Search for the biaxial strain in the (001) plane that gives MnGeS2 (C2/m) a target volume per atom

The biaxial strain in the (001) plane is to be found at which MnGeS2 (C2/m) has a volume per atom of 18.521 Å³, within 0.020 Å³. Calculations are done with PBE in VASP 6.6.1. Runs are restricted to the settings -1.5, -1, -0.5 and 0 %.

The first run is made at 0 %. Result: 18.616 Å³.

The value so far is too high. Since stretching a crystal usually gives it more volume, −0.5 % was run next. It gave 18.510 Å³.

The target of 18.521 Å³ is met within the tolerance. The search is complete after two runs.

Exactly 18.521 Å³ would be expected at about −0.448 %, interpolating between runs.